The task here is to find, among 8 crystals of space group R3m, a crystal whose band gap is 0.874 eV within 0.100 eV. Each candidate is calculated in turn with mBJ in VASP. The crystal structures used here had been relaxed beforehand with PBEsol. The table below gives the mean atomic mass of each candidate, which is known beforehand.

```
candidate  mean atomic mass (u)
InAgPt3O8                 71.99
ScZnAlO4                  28.76
B2SbAs                    54.58
Cd2PI                     95.67
Al4GaAs5                  55.23
Mg2Zn3S5                  40.51
BaTiO3                    46.64
MgCdSeS                   61.94
```

To guide the choice, we rely on earlier results for crystals of space group R3m: in these, a higher mean atomic mass is mostly found together with a smaller band gap. Our first calculation is for B2SbAs, and the result is 1.127 eV. To bring the value down, the next candidate is MgCdSeS, with a higher mean atomic mass, namely 61.94 u. Its result is 1.906 eV. Here the rule of thumb fails, since MgCdSeS lies further from the target than before. Other factors besides the mean atomic mass play a part, and the search continues. Since the value is too high, we choose InAgPt3O8, which has a higher mean atomic mass of 71.99 u. The calculation yields 1.425 eV. This is too high, so the next candidate should have a higher mean atomic mass. We take Cd2PI, with a mean atomic mass of 95.67 u, and obtain 0.936 eV. This value lies within the tolerance of the target, so this crystal is the one we were looking for.